# Picking one of the crystals that contain sodium by its effective electron mass

We search 15 crystals that contain sodium for an effective electron mass of 0.84 mₑ, allowing 0.03 mₑ either way. One candidate at a time, the effective electron mass is calculated with r2SCAN in GPAW.

The table below gives the band gap for each candidate, taken from earlier calculations.

```
candidate	structure	band gap (eV)
Na3LiH4	Pm-3m	4.10
NaCl	CsCl type	4.92
CsNa2P	Heusler	1.36
CsNa2Bi	Heusler	0.65
NaBiS2	I4_1/amd	1.00
NaAgH2S2	Pm	2.07
NaAg3Ge2S6	P1	1.34
NaSbF6	Fm-3m	6.46
KNaIn2Te4	I422	1.20
Na2CdSe2O6	R-3m	4.34
K5NaTe3	P-62m	1.56
NaLiBi2Te4	I-4m2	0.55
NaLaHfTiO6	F-43m	2.91
Na2HgSe2	I4/mmm	1.45
Na2PbO2	C2/c	2.21
```

Earlier results for crystals that contain sodium show that those with a larger band gap mostly have a larger effective electron mass as well. We use this to guide the choice among the candidates.

First up is Na2HgSe2. Its effective electron mass is 0.30 mₑ.

That is too low, so next we take a crystal with a larger band gap: Na2CdSe2O6, whose band gap is 4.34 eV. It gives 0.69 mₑ.

Drawing a straight line through the last two results, we expect the target near a band gap of 5.45 eV. The closest remaining candidate is NaCl, at 4.92 eV, which gives 0.38 mₑ.

With NaCl we ended up further from the target, contrary to the rule of thumb. Clearly band gap does not decide everything, and we continue. We are too low, which points to a crystal with a larger band gap. With 6.46 eV, NaSbF6 fits, and it gives 0.83 mₑ.

This is the crystal that meets the target, found after four runs.